The density of Ga4BiAs3 (Pmm2) is to be brought to 5.709 g/cm³, within 0.007 g/cm³, by choosing the biaxial strain in the (001) plane. SevenNet-0 calculations in SevenNet are used. Runs can be made at -1.5, -0.75, 0, +0.75 and +1.5 % only.

A first calculation at 0 % yields 5.732 g/cm³.

So far the value was too high. The search moved to +0.75 % because stretching a crystal usually lowers its density. This run gave 5.695 g/cm³. Between the neighbouring settings 0 % and +0.75 %, the result crosses the target of 5.709 g/cm³. Both results remain outside the tolerance. Of the two, +0.75 % comes closest, with 5.695 g/cm³. By a straight line, the target would be reached at about +0.47 %.